Finding a wanted maximum zone-centre phonon frequency without LO shift among crystals that contain aluminium

The search covers 12 crystals that contain aluminium. The goal is a maximum zone-centre phonon frequency without LO shift of 722.27 cm⁻¹ within 20.00 cm⁻¹, calculated for each candidate in turn with PET-OMat-S in UPET 0.3.1.

For each candidate we already know the mean nearest-neighbour distance from previous calculations, as the table shows.

```
candidate    structure  mean nearest-neighbour distance (Å)
Al4CuIr           I422                                 2.58
MnAlIn            Fmmm                                 2.61
Al4SbAsP2         Pmm2                                 2.45
Y2AlBN4             Pm                                 1.85
AlGa4InAs6          Cm                                 2.50
AlNiCuAg         F-43m                                 2.60
Al5NiCu            R3m                                 2.61
Al2CuAg2          C2/m                                 2.73
Ta2NbAl9          C2/m                                 2.73
AlB2Sb2As         P3m1                                 2.25
Al8SbAs7            Pm                                 2.49
TiNb3Al4Ru8       R-3m                                 2.65
```

The choice follows a trend from earlier results for crystals that contain aluminium. Where the mean nearest-neighbour distance is larger, the maximum zone-centre phonon frequency without LO shift is mostly lower.

For AlNiCuAg, the first candidate, you obtain 263.98 cm⁻¹. To raise the value, you take AlB2Sb2As, with a smaller mean nearest-neighbour distance (2.25 Å), and obtain 598.12 cm⁻¹. Too low, so you choose Y2AlBN4, whose mean nearest-neighbour distance is smaller at 1.85 Å. The calculation gives 1124.72 cm⁻¹. None of the untried candidates has a mean nearest-neighbour distance between 1.85 Å and 2.25 Å, the range that the results and the search rule point to. The search therefore ends without a match after three runs. The closest value comes from AlB2Sb2As: 598.12 cm⁻¹.